This section records a search for the pressure at which the lattice parameter c of AlCl3 (C2/m) equals 5.9451 Å to within 0.0200 Å. All runs used MACE-MPA-0+D3(BJ) in MACE. Calculations are possible at 0, 1, 2 and 4 GPa only, and at no other setting.

At 0 GPa, the first run gives 6.2870 Å.

So far the value is too high. Since pressure usually shortens the lattice parameters, I moved to 2 GPa, which gives 5.9588 Å. That result lies close enough to the target of 5.9451 Å, and the search stops after two runs.